# Finding the strain along [001] under uniaxial stress that gives HfO2 (P4_2/nmc) a set mean nearest-neighbour distance

Task: find the strain along [001] under uniaxial stress at which the mean nearest-neighbour distance of HfO2 (P4_2/nmc) reaches 2.0628 Å within 0.0009 Å, using PBEsol calculations in Quantum ESPRESSO. The calculations can be run at -2, -1, 0, +1 and +2 % and at no other setting.

A first run at 0 % yields 2.0669 Å.

This is too high. To find the direction, a second run at -2 % gives 2.0760 Å.

The last two runs, joined by a straight line, point to about +0.9 %. At +1 %, the closest available, the result is 2.0626 Å.

The result is close enough to 2.0628 Å, so the search is complete after three runs.